## Screening crystals that contain zirconium for a given formation energy

The goal is a crystal with a formation energy of −2.437 eV/atom. A deviation of up to 0.090 eV/atom is accepted. There are 11 crystals that contain zirconium to choose from. We calculate them one by one with PBE in Quantum ESPRESSO.

For all candidates, the mean atomic mass is known in advance. It is given below.

```json
[
  {"candidate": "ZrTiSi2", "structure": "P-6m2", "mean atomic mass (u)": 48.82},
  {"candidate": "Ba3Zr2Te3S4", "structure": "I4mm", "mean atomic mass (u)": 92.12},
  {"candidate": "ZrGeO4", "structure": "Pc", "mean atomic mass (u)": 37.98},
  {"candidate": "Sc3ZrN4", "structure": "Pm-3m", "mean atomic mass (u)": 35.27},
  {"candidate": "ZrTa2Si6", "structure": "C222", "mean atomic mass (u)": 69.07},
  {"candidate": "ZrTi2Pb3O9", "structure": "P4/mmm", "mean atomic mass (u)": 63.50},
  {"candidate": "Sr2ZrHfO6", "structure": "P4/mcc", "mean atomic mass (u)": 54.09},
  {"candidate": "Zr3Si2", "structure": "P4/mbm", "mean atomic mass (u)": 65.97},
  {"candidate": "Zr2TiN3", "structure": "Immm", "mean atomic mass (u)": 45.39},
  {"candidate": "Cs2ZrZn3F12", "structure": "R-3m", "mean atomic mass (u)": 43.40},
  {"candidate": "Zr3Ta2Nb2N7", "structure": "R3m", "mean atomic mass (u)": 65.67}
]
```

In earlier results for crystals that contain zirconium, the mean atomic mass and the formation energy mostly rise together. A higher mean atomic mass thus points to a higher formation energy. This guides the choice.

The search begins with ZrTa2Si6, which gives a formation energy of −0.504 eV/atom.

The result is too high. We turn to a lower mean atomic mass and choose ZrGeO4 (37.98 u). It yields −2.452 eV/atom.

This meets the target of −2.437 eV/atom, so the search ends here.